Adjusting the pressure to give GeSiC2 (R3m) a chosen volume per atom

The question here is at which pressure the volume per atom of GeSiC2 (R3m) reaches 11.37 Å³, within 0.04 Å³. Calculations with PET-OMAD-S+D3(BJ) in UPET answer it. One thing to be aware of is that the setting cannot be varied freely. Runs are possible at 0, 1.5, 3 and 4.5 GPa and at no other values.

The first run, at 0 GPa, gives 14.83 Å³. The current result is too high, and pressure lowers the volume per atom. Putting those two together, the next setting to try was 3 GPa. It gave 11.28 Å³. The results at 0 GPa and 3 GPa bracket the target. A run at 1.5 GPa, between them, gives 11.39 Å³. That is close enough to 11.37 Å³, so no further runs were needed. To hit 11.37 Å³ exactly, interpolation between the runs suggests a setting near 1.77 GPa.